Using SIESTA with AM05, several runs were made to find the biaxial strain in the (0001) plane at which BaAlSi (P-6m2) has a density of 3.954 g/cm³, allowing a difference of 0.006 g/cm³. No settings other than -1.5, -1, -0.5 and 0 % can be used in the calculations.

The first run, at -1 %, gives 4.000 g/cm³. Because stretching a crystal usually lowers its density, and the value at this point is too high, it makes sense to move to 0 %. This run gave 3.942 g/cm³.

The target lies between the results at -1 % and 0 %, so the next run is at -0.5 %, between the two. It gives 3.971 g/cm³. No setting gives a result within the tolerance. The settings -0.5 % and 0 % are next to each other, and the target of 3.954 g/cm³ falls between their results. Of the two, 0 % comes closest with 3.942 g/cm³, and a linear interpolation places the target at roughly -0.21 %.